Screening crystals that contain magnesium by effective electron mass

Among 13 crystals that contain magnesium, the search looks for an effective electron mass of 0.251 mₑ, within 0.010 mₑ. Each candidate receives its own calculation with PBEsol in VASP.

Each candidate already has a calculated minimum direct gap from earlier work, listed here:

| candidate | structure | minimum direct gap (eV) |
|---|---|---|
| Mg4Te2SeS | P-42m | 1.8 |
| MgAlGaO4 | Imma | 3.9 |
| Mg2ZnCdO4 | Pmm2 | 2.1 |
| Mg2HfTiO6 | Pmm2 | 2.9 |
| MgZnCd2Te4 | Pm | 1.0 |
| MgZn2O3 | I4/mmm | 2.6 |
| Mg3ZnSeS3 | Pm | 2.5 |
| MgSc4ZnO8 | F-43m | 3.5 |
| Mg4TeS3 | Cm | 1.9 |
| Mg4HgSe2S3 | R3m | 0.8 |
| MgBe3Te4 | P-43m | 2.0 |
| Mg4H7F | Amm2 | 4.6 |
| Mg2SnO3 | P-3m1 | 0.9 |

For crystals that contain magnesium, earlier results link a larger minimum direct gap to a larger effective electron mass in most cases. The choice of the next candidate follows this trend.

1. A calculation for Mg4Te2SeS, the first candidate, gives an effective electron mass of 0.222 mₑ.
2. The result falls short of the target. The search moves to a larger minimum direct gap and takes MgBe3Te4 (2.0 eV), which gives 0.413 mₑ.
3. Since the value lies above the target, the search picks Mg4TeS3, whose minimum direct gap of 1.9 eV is smaller. It gives 0.249 mₑ.

This crystal is the one the search looks for, so the search stops here.